For 12 crystals of space group R3m that contain nitrogen, a band gap of 0.858 eV is sought, within 0.100 eV. One candidate at a time is calculated, using HSE06 in VASP. A separate method, PBEsol, was used earlier to relax the structures.

The mean atomic mass of each candidate is available beforehand. It is shown here.

| candidate | mean atomic mass (u) |
|---|---|
| AlBSbN | 43.4 |
| InBPN | 42.7 |
| AlB4P4N | 20.8 |
| LiScNCl | 25.3 |
| YAl2InN4 | 39.2 |
| InBSbN | 65.3 |
| B2PN | 16.7 |
| ZnSiN2 | 30.4 |
| ScAl2GaN4 | 28.1 |
| Ge2SiN4 | 32.8 |
| AlIn3Sb3N | 93.8 |
| ScInPN | 51.2 |

Among crystals of space group R3m that contain nitrogen, a higher mean atomic mass has mostly been found together with a smaller band gap. The choice of candidates is guided by this. The first choice is ZnSiN2, with a result of 1.982 eV. The value is too high. The next candidate, AlBSbN, has a higher mean atomic mass (43.4 u). For it, 0.000 eV is obtained. The last two results are joined by a straight line. It meets the target near a mean atomic mass of 37.8 u. So YAl2InN4 is taken, at 39.2 u, and gives 2.300 eV. This is too high. So a crystal with a higher mean atomic mass is taken next: InBPN, with 42.7 u. It gives 0.916 eV. With InBPN, the target is reached: 0.916 eV. The search is complete after four runs.